The task: find, among 10 films with (0001) faces, a crystal whose surface energy is 0.981 J/m², within 0.100 J/m². Each candidate gets its own WC calculation in SIESTA 5.4.2.

The next table collects the mean nearest-neighbour distance for each candidate, as found in earlier calculations.

```
candidate	crystal structure	film	mean nearest-neighbour distance (Å)
Rh2O3(0001)	R-3c	7.0 Å	1.970
Si3N4(0001)	P6_3/m	5.9 Å	1.676
GeO2(0001)	P3_121	9.4 Å	1.768
Ag3Sn(0001)	P6_3/mmc	7.1 Å	2.957
Ga2Se3(0001)	R-3c	8.8 Å	2.580
Fe3Ni2(0001)	R-3m	8.1 Å	2.322
Li3Ag(0001)	P6_3/mmc	11.6 Å	2.739
In2O3(0001)	R-3c	9.7 Å	2.104
Pb(0001)	hcp	14.6 Å	3.432
CoNi2(0001)	P-3m1	18.0 Å	2.431
```

For films with (0001) faces, earlier results link a larger mean nearest-neighbour distance to a lower surface energy in most cases. We let this steer the search. We begin the search with Fe3Ni2(0001) and obtain 2.898 J/m². Too high. A larger mean nearest-neighbour distance should help, so we try Pb(0001) (3.432 Å) and get 0.456 J/m². Since the value lies below the target, we move to a smaller mean nearest-neighbour distance and take Ag3Sn(0001), at 2.957 Å. It yields 0.908 J/m². The result lies within the tolerance of the target, which makes this the crystal we seek.